A target ionisation energy among films with (010) faces

The task: find one of 12 films with (010) faces whose ionisation energy is 5.340 eV, within 0.080 eV. We calculate candidates one by one with PBEsol in the unnamed plane-wave code. We already know the mean nearest-neighbour distance of every candidate from earlier calculations. Here they are.

| candidate | crystal structure | film | mean nearest-neighbour distance (Å) |
|---|---|---|---|
| SbPO4(010) | P2_1/m | 14.6 Å | 1.648 |
| In3BiS6(010) | P2_1/m | 7.7 Å | 2.479 |
| Zn2CdHg2Te5(010) | Imm2 | 8.9 Å | 2.679 |
| NbAlO4(010) | Pbcn | 5.6 Å | 1.799 |
| AlGa4InAs6(010) | Cm | 12.2 Å | 2.451 |
| Ga5SbAs4(010) | Cm | 6.1 Å | 2.463 |
| Na2In3AgS6(010) | C2/m | 11.3 Å | 2.524 |
| Ga2O3(010) | Pbcn | 7.5 Å | 1.904 |
| InI(010) | – | 12 Å, In at the surface | 3.188 |
| Al4GaAs5(010) | Cm | 6.0 Å | 2.442 |
| SrAgBiSe3(010) | P2_1/m | 8.4 Å | 2.710 |
| Al2GaBSb2As2(010) | Cm | 8.0 Å | 2.311 |

Among films with (010) faces, a larger mean nearest-neighbour distance mostly goes with a lower ionisation energy, as earlier results show. This guides our next pick. We start with SrAgBiSe3(010). The result is 5.183 eV. We need a higher value, so we move to a smaller mean nearest-neighbour distance. Zn2CdHg2Te5(010) has 2.679 Å and gives 5.000 eV. Here the guide does not hold. Zn2CdHg2Te5(010) moves away from the target, so the mean nearest-neighbour distance is not the whole story. We go on. We need a higher value, so we move to a smaller mean nearest-neighbour distance. Na2In3AgS6(010) has 2.524 Å and gives 5.361 eV. This crystal fits the target of 5.340 eV. We end the search here.